We searched 12 films that contain sodium for one with an ionisation energy of 5.617 eV, within 0.200 eV, calculating the ionisation energy of each candidate in turn with r2SCAN in the unnamed code.

The table below gives the band gap for each candidate, taken from calculations made earlier.

\begin{tabular}{lrrr}
\hline
candidate & crystal structure & film & band gap (eV) \\
\hline
K2NaAlF6(110) & Fm-3m & 5.7 Å & 6.3 \\
NaHO(010) & P2\_1/m & 11.8 Å & 3.2 \\
NaNbO3(11-20) & R3c & 11.0 Å & 3.0 \\
KNa2AsO4(100) & I-42m & 8.6 Å & 3.9 \\
ThNa2F6(10-10) & P-62m & 10.4 Å & 7.2 \\
NaTaO3(11-20) & R3c & 8.2 Å & 3.4 \\
Na2Be2O3(001) & P2\_1/c & 7.4 Å & 3.6 \\
Na3VO4(100) & I-42m & 10.0 Å & 3.3 \\
NaMgF3(001) & Pnma & 8.0 Å & 6.7 \\
NaLi2Sc3N3Cl3(010) & Cm & 10.0 Å & 2.8 \\
NaSnP(11-20) & P6\_3mc & 7.9 Å & 1.2 \\
K2Na3Cl5(100) & I4/mmm & 6.3 Å & 4.8 \\
\hline
\end{tabular}

Earlier results for films that contain sodium showed that those with a larger band gap mostly had a higher ionisation energy, and this guided the choice of candidates.

First, NaLi2Sc3N3Cl3(010) was calculated, giving an ionisation energy of 4.744 eV.

Since the value was too low, the next candidate had a larger band gap. This was KNa2AsO4(100), with a band gap of 3.9 eV, and it gave 6.548 eV.

The last two results, joined by a straight line, suggested a band gap of about 3.3 eV. The next run was therefore for Na3VO4(100), at 3.3 eV, and gave 5.559 eV.

This crystal met the requirement, and no further candidates were checked.